# Search among crystals that contain tantalum for a given mean nearest-neighbour distance

Task: find, among 12 crystals that contain tantalum, a crystal whose mean nearest-neighbour distance is 1.96 Å (tolerance 0.03 Å). Method: LDA, program: SIESTA, one candidate per run. The mean atomic mass is already known for each candidate and is listed below.

| candidate | structure | mean atomic mass (u) |
|---|---|---|
| TaTe2 | C2/m | 145 |
| TaNb3N4O4 | Cm | 48 |
| TaNbGe2 | P4/mmm | 105 |
| ZrTa2MoSi2 | Fmm2 | 101 |
| NaLiTa2Ge2O10 | C2 | 44 |
| HfTaCN | P3m1 | 96 |
| TaGeSnC | P3m1 | 96 |
| TaNbCo6 | P-6m2 | 78 |
| TaNbN2 | P-6 | 75 |
| TaTe4 | P4/mcc | 138 |
| TaCoRhRu | Pmmm | 111 |
| TaMoTe2Se2 | P3m1 | 115 |

For crystals that contain tantalum, earlier results indicate that the mean nearest-neighbour distance is mostly larger where the mean atomic mass is higher. The choice of candidates follows this trend.

1. The search begins with ZrTa2MoSi2, which gives 2.58 Å.
2. Too high, so a lower mean atomic mass is chosen: NaLiTa2Ge2O10, at 44 u. Result: 1.85 Å.
3. A straight line through the last two results puts the target at a mean atomic mass of about 53 u. Of the remaining candidates, TaNb3N4O4 comes nearest (48 u). It gives 1.94 Å.

This is the crystal that was looked for. The search took three runs.